To find which of 9 crystals that contain arsenic reaches an effective hole mass of 0.225 mₑ within 0.008 mₑ, calculations with TPSS in VASP 6.6.1 are made candidate by candidate. For each candidate, earlier calculations give the minimum direct gap shown in the table.

```
candidate     structure  minimum direct gap (eV)
Al2InAsP2          P3m1                    1.750
GaAs        zinc blende                    0.431
AlAs        zinc blende                    2.167
BAs         zinc blende                    3.343
AlGa2As2P         I-4m2                    1.381
Al4SbAs3          P-43m                    0.828
AlGa2SbAs2        I-4m2                    0.356
Al3As2P            P3m1                    2.383
MgSiAs2          Pna2_1                    1.707
```

Among crystals that contain arsenic, a larger minimum direct gap has mostly gone with a larger effective hole mass in earlier results, and this guides the search.

First comes MgSiAs2, with an effective hole mass of 0.307 mₑ. Since the result is too high, the next candidate has a smaller minimum direct gap. This is Al4SbAs3, at 0.828 eV, and it gives 0.218 mₑ. The crystal thus meets the target within the tolerance, and the search ended.